Which of 12 crystals of three elements attains a Debye temperature of 374 K, within a tolerance of 20 K? Candidates are calculated in turn, at the MACE-MPA-0 level in MACE. Each candidate's mean atomic mass is known from the outset and appears in the table that follows.

```
candidate  structure  mean atomic mass (u)
MnFe2Co         Pmmm                  56.4
Li2PtO2         Immm                  48.2
ZrCrN2         P-6m2                  42.8
Zn6Te5S         P31m                  88.5
LiGa2Cd         P2/m                  64.7
MnFe4Co3        Cmm2                  56.9
BaIrGe        P4/nmm                 134.1
Sc4GeO8         C2/m                  29.3
Y3As2P          Immm                  74.6
Zn4Bi3Sb       P-6m2                 126.3
SrEuGa8         C2/m                  79.7
Lu2BiAs         R-3m                 158.5
```

Earlier results for crystals of three elements show that those with a higher mean atomic mass mostly have a lower Debye temperature, and this guides the choice of candidate. The first candidate is SrEuGa8, whose Debye temperature comes out at 217 K. To raise the result, a candidate with a lower mean atomic mass is needed, and ZrCrN2 (42.8 u) is calculated next, giving 541 K. Of the candidates not yet calculated, LiGa2Cd, with a mean atomic mass of 64.7 u, lies nearest to the linear estimate of 61.8 u. It gives 125 K. The two most recent results, taken as lying on a straight line, indicate a mean atomic mass of approximately 51.6 u. Li2PtO2, with 48.2 u, is closest to this and yields 369 K. As the value lies within the tolerance of the target, this crystal is the one sought, found after four runs.